### Searching crystals that contain zinc for a target minimum direct gap

Which of these 11 crystals that contain zinc comes to a minimum direct gap of 4.04 eV, within 0.10 eV? Each is calculated in turn with r2SCAN using VASP 6.6.1. All structures were taken after a relaxation with PBEsol. The table below gives the known mean atomic mass of every candidate.

| candidate | structure | mean atomic mass (u) |
|---|---|---|
| Zn2CdO3 | I-4m2 | 48.5 |
| ZnIn2O4 | Pnma | 51.3 |
| Zn3CdSe4 | Pm | 78.1 |
| ZnTe | wurtzite | 96.5 |
| Mg2ZnCdS4 | P4mm | 44.3 |
| ZnSiO3 | Ibam | 28.3 |
| ZrZnO3 | R3c | 40.9 |
| Zn2In2O5 | P6_3/mmc | 48.9 |
| CaMgZn4As4 | P2/m | 62.6 |
| Zn2Be3Cd2S7 | R3m | 43.4 |
| Y6ZnSiN8 | Pm | 46.2 |

Within crystals that contain zinc, earlier results link a higher mean atomic mass to a smaller minimum direct gap in most cases. This points the search to the next candidate.

1. Starting with Mg2ZnCdS4, we obtain a minimum direct gap of 1.93 eV.
2. The last value is too low. A lower mean atomic mass points to ZnSiO3, at 28.3 u, which gives 4.10 eV.

The search stops here, since this crystal meets the requirement. It took two runs.